## Picking one of the crystals of space group P6_3/mmc that contain oxygen by its minimum direct gap

This section searches 9 crystals of space group P6_3/mmc that contain oxygen for one with a minimum direct gap of 4.05 eV. A deviation of 0.10 eV is allowed. Each candidate is calculated separately with G0W0@PBE in VASP. The structures used here come from an earlier relaxation with PBE. The table below shows the known mean atomic mass of each candidate.

```
candidate  mean atomic mass (u)
ScInO3                       42
GaCuO2                       41
LiNbO2                       33
SiO2                         20
AlInO3                       38
YCuO2                        46
InCuO2                       53
InAgO2                       64
LiO                          11
```

Among crystals of space group P6_3/mmc that contain oxygen, a higher mean atomic mass mostly goes with a smaller minimum direct gap. This is known from earlier results. It helps us choose the next candidate. I started with GaCuO2. The calculation gives 2.72 eV. The value lies below the target. A crystal with a lower mean atomic mass is therefore next. This is AlInO3, at 38 u. The result is 4.12 eV. This crystal meets the target. No further candidates need to be checked.